Target: a density of 5.8 g/cm³, within 0.1 g/cm³, from a pool of 10 crystals that contain selenium. Each run covers one candidate, using LDA in CP2K 2026.2.

The table below lists the mean atomic mass of each candidate, which is already known.

| candidate | mean atomic mass (u) |
|---|---|
| Zn2SeS (P4/nmm) | 60 |
| GeSb2Te3Se (R3m) | 111 |
| Sc2AlGaSe6 (R3) | 66 |
| Ti2SeS3 (Cm) | 45 |
| Cd4HgSe5 (P6_3mc) | 105 |
| ZnHg3Se2S2 (Pm) | 111 |
| MgPbSe2 (R3m) | 97 |
| GaSe (P-6m2) | 74 |
| ZnSeO4 (I4_1/a) | 35 |
| Sb2SeO2 (I4/mmm) | 71 |

For crystals that contain selenium, earlier results mostly pair a higher mean atomic mass with a higher density. Candidates are picked with this in mind.

First up is Cd4HgSe5: 6.3 g/cm³. Too high. Moving to a lower mean atomic mass, we try MgPbSe2 (97 u) and get 5.8 g/cm³. Here the search ends, since this is the crystal that was looked for.